The search described here concerns the biaxial strain in the (100) plane at which the density of Mn3Co4WP4 (Pm) attains 8.342 g/cm³, allowing a deviation of 0.010 g/cm³. It relies on calculations with PBE, run in VASP 6.6.1. For this purpose, computations are limited to the values 0, +0.75, +1.5 and +2.25 %.

A first calculation is carried out at 0 % and returns 8.471 g/cm³. The result so far is too high. The relation that stretching a crystal usually lowers its density determines the side on which the search continues, and the calculation at +1.5 % yields 8.335 g/cm³. This value lies within the tolerance, and the search concludes.